The question addressed here is which biaxial strain in the (0001) plane gives Co3Pd (R-3m) a mean nearest-neighbour distance of 2.495 Å, to within 0.001 Å. Runs are carried out with PET-OMat-S in UPET. It should be borne in mind that the workflow permits runs at -2.25, -1.5, -0.75 and 0 % alone.

Starting at 0 % yields 2.500 Å.

The value so far is too high. Since stretching a crystal usually moves its atoms apart, the next setting lies on the side this indicates, and -0.75 % gives 2.495 Å.

That lies within tolerance of the target of 2.495 Å, and the search stops after two runs.